# Searching crystals that contain gallium for a target volume per atom

Among 11 crystals that contain gallium, we want the one that reaches a volume per atom of 19.9 Å³, within 0.5 Å³. We compute the volume per atom with PBE in VASP, one crystal after another. We already know the mean atomic mass of every candidate, so we list it here:

| candidate | mean atomic mass (u) |
|---|---|
| Ga2SnO4 (P3m1) | 46.0 |
| Ga3S2 (R-3m) | 54.7 |
| Ga3AlAs4 (P-43m) | 67.0 |
| GaB12 (Fm-3m) | 15.3 |
| ScGa5S (P-6m2) | 60.8 |
| GaAs3 (Pm-3n) | 73.6 |
| Ga3SbAs2 (P3m1) | 80.1 |
| GaBiTe2Se (P4/mmm) | 122.6 |
| CrGaPd3 (cubic perovskite) | 88.2 |
| Ga3AsP2 (P3m1) | 57.7 |
| Ga2GeSe2 (R-3m) | 74.0 |

Here the mean atomic mass helps us. For crystals that contain gallium, earlier results show that a higher mean atomic mass mostly means a larger volume per atom, so we pick candidates accordingly.

We try Ga3SbAs2 first and find 25.9 Å³.

The result is above the target, so we go for a lower mean atomic mass. With Ga3S2, at 54.7 u, we get 19.7 Å³.

This crystal meets 19.9 Å³, and we need to look no further.